For GaAlSb2 (Cm), the share of Sb replaced by As was sought at which the lattice parameter a equals 13.984 Å, within 0.050 Å. The answer was obtained from PBE calculations in GPAW 26.7.0. Calculations are restricted to the settings 0, 25, 50, 75 and 100 %, and no others can be run.

The first run, at 100 %, gave 13.489 Å.

Since the first run already used an extreme setting and its value came out too low, the search could only continue in one direction. The next run was made at 50 %, which gave 13.991 Å. This agrees with the target of 13.984 Å within the tolerance. In total, two runs were made.